Searching crystals that contain arsenic for a target effective electron mass

The question here is which of 12 crystals that contain arsenic has an effective electron mass of 0.319 mₑ, within 0.010 mₑ, with the effective electron mass calculated for one candidate at a time at the PBE level in Quantum ESPRESSO 7.5. Before these calculations, all structures were relaxed using PBEsol. The minimum direct gap of each candidate is known from earlier calculations and is listed in the following table.

```
candidate,structure,minimum direct gap (eV)
AuAsP2Se7,C2,0.713
Al2InAs3,P3m1,0.840
Ga5SbAs2P2,I-4m2,0.496
CaMg2As2,P-3m1,1.661
CaHgAsI,Pmm2,1.542
AlAs,zinc blende,1.949
Al3AsP2,P3m1,2.389
Al3Sb2As,P3m1,0.427
Mg2AsI,R3m,0.786
Al3SbAs2,Imm2,1.089
AuAsP2S7,C2,1.183
Al2In2Sb3As,Pmm2,0.360
```

For crystals that contain arsenic, earlier results show that the minimum direct gap and the effective electron mass mostly rise together, with a larger minimum direct gap usually coinciding with a larger effective electron mass, and the search made use of this. The first calculation, for CaHgAsI, returns 0.272 mₑ. Since the target is undershot, the next candidate is AlAs, whose minimum direct gap is larger at 1.949 eV, and it returns 0.325 mₑ. The crystal thus satisfies the requirement, and the search concluded after two runs.